For Cd2TeSe (R3m), the biaxial strain in the (0001) plane is sought at which the volume per atom equals 30.082 Å³ within a tolerance of 0.100 Å³. The calculations are done with Stillinger-Weber in LAMMPS. A run may be performed at each of the settings -3, -1.5, 0, +1.5 and +3 %, but at no other setting.

The first run, at 0 %, gives 30.730 Å³. The current value is too high. It is known that stretching a crystal usually gives it more volume, so the search continues with -3 %, which yields 29.489 Å³. The straight line through the two most recent results meets the target at roughly -1.6 %. At -1.5 %, the nearest setting available, the result is 30.104 Å³. This lies within the tolerance of the target value, and no further runs are needed.